# Searching among crystals that contain zinc for a crystal with a chosen effective electron mass

Among 17 crystals that contain zinc, one with an effective electron mass of 0.150 mₑ within 0.030 mₑ is sought. The calculations use PBEsol in VASP, one candidate at a time. Listed here is band gap for the candidates, as found in earlier calculations.

```
candidate    structure  band gap (eV)
Mg3ZnCd2Te6       P31m           1.30
SrZn2O3           Immm           1.25
Zn5HgTe5S           Cm           0.46
ZnCd3Se4            Pm           0.59
ZnSO4              I-4           4.63
Zn4Te3S             Cc           0.87
Mg5Zn2O7          Immm           2.49
Zn3WN4          Pmn2_1           2.54
MgZn5Te3S3        P3m1           0.43
MgZnW2N4          Imm2           0.47
HfZn2O4         spinel           2.56
Zn2AlGa3O8        R-3m           2.79
Zn2SiGeP4           Pc           0.96
Zn2AlPN4           I-4           2.97
TiZnIn2N4        P-6m2           0.32
MgZn4CdO6           C2           0.70
Zn2FeH6          Fm-3m           2.03
```

For crystals that contain zinc, earlier results indicate that effective electron mass is mostly larger where band gap is larger. The search uses this to pick candidates.

Starting with ZnSO4, the calculation gives 0.587 mₑ. Since the result is too high, Mg5Zn2O7 is chosen next for its smaller band gap of 2.49 eV, and it gives 0.310 mₑ. Joining the last two results by a straight line gives a band gap of about 1.25 eV. SrZn2O3, with 1.25 eV, is nearest among those left and yields 0.264 mₑ. Too high. Next is MgZn4CdO6, whose band gap of 0.70 eV is smaller, with a result of 0.142 mₑ. That matches 0.150 mₑ closely enough, so the search stops after four runs.